We want to know the thickness of a film with (010) faces for which the density of states near the Fermi level of NbMo (Cmmm) comes to 0.91 states/eV per atom within 0.03 states/eV per atom. Calculations with PBE, carried out in VASP, will tell us. You are limited to the settings 4.6, 9.2, 13.8 and 18.4 Å, and no runs can be made at values in between.

Our first run is at 13.8 Å, and it comes out at 0.83 states/eV per atom. Because the result is too low and a single run says nothing about the direction, we add a run at 18.4 Å. The result is 0.79 states/eV per atom. Since the last step made things worse, we turn around and go to 9.2 Å, obtaining 0.92 states/eV per atom. This meets the target of 0.91 states/eV per atom within the tolerance, and the search is complete.